The aim of this search is to find the pressure at which the mean nearest-neighbour distance of ScVSbP (P6_3mc) reaches 2.491 Å, within 0.005 Å. Each run is a PW91 calculation in VASP. The set of settings for which runs can be carried out is fixed to 0, 5, 10, 15 and 20 GPa.

At 0 GPa, the first calculation gives 2.525 Å. The current result is too high. Since pressure usually brings the atoms closer together, the next setting is chosen on the side that corrects this, which is 5 GPa. It gives 2.492 Å. This result is within the tolerance, so the search ends here.